Finding the share of O replaced by S that gives ZnO (zinc blende) the wanted density

We want the share of O replaced by S that brings the density of ZnO (zinc blende) to 4.451 g/cm³, allowing 0.070 g/cm³ either way. Calculations with PBE in GPAW settle this. The workflow supports runs at 0, 25, 50, 75 and 100 % and at no other settings.

At 25 %, the first run gives 5.061 g/cm³.

This is above the target, and one point is not enough to show which way to move. A second run at 50 % gives 4.678 g/cm³.

Following a straight line through the last two runs, the target falls at about 65 %. So the next run is at 75 %, the nearest available setting, giving 4.322 g/cm³.

The search ends without a match. Results for 50 % and 75 %, two neighbouring settings, fall on either side of 4.451 g/cm³, and neither is close enough. The nearest is 75 %, which gave 4.322 g/cm³. Interpolating linearly between them gives about 66 % for the target.